Finding the pressure that gives B2PN (C2/m) a chosen volume per atom

For B2PN (C2/m), the task is to find the pressure at which the volume per atom equals 11.66 Å³ to within 0.03 Å³. The runs below are PBE+D3(BJ) calculations done in VASP 6.6.1. You may choose only among 0, 0.5, 1 and 1.5 GPa, since no other settings can be run.

As a starting point, we take 0 GPa. The result is 11.99 Å³.

To correct a value that is too high, we use the fact that pressure lowers the volume per atom. This leads to 0.5 GPa, and the run gives 11.80 Å³.

If we draw a straight line through the last two results, it meets the target at roughly 0.87 GPa. We use the closest setting, 1 GPa, and obtain 11.64 Å³.

This meets the tolerance, and the search finishes.